This search looks for the pressure that brings the density of AlAs (zinc blende) to 3.951 g/cm³, to within 0.008 g/cm³, using GFN1-xTB in tblite. Because runs can only be performed at 0, 1, 2 and 3 GPa, the question comes down to choosing among these settings.

The first run, at 3 GPa, gives 4.057 g/cm³. It is known that pressure raises the density. Since the value found so far is too high, the search shifts accordingly to 1 GPa, where the result is 3.955 g/cm³. That falls inside the tolerance, which brings the search to a close.